Here the question is at what biaxial strain in the (100) plane the strain normal to the plane of Co2CuGe2 (Pmma) comes to -1.0 % within 0.1 %, and it is answered by PBE calculations run in the unnamed code. Runs are restricted to -1.6, -0.8, +0.8 and +1.6 %.

At +0.8 %, the initial value is -0.5 %. Given that a crystal that is stretched in a plane usually gets thinner across it, and that the value so far is too high, the next setting is +1.6 %. It gives -1.0 %. This lies within the tolerance, so the search ends here.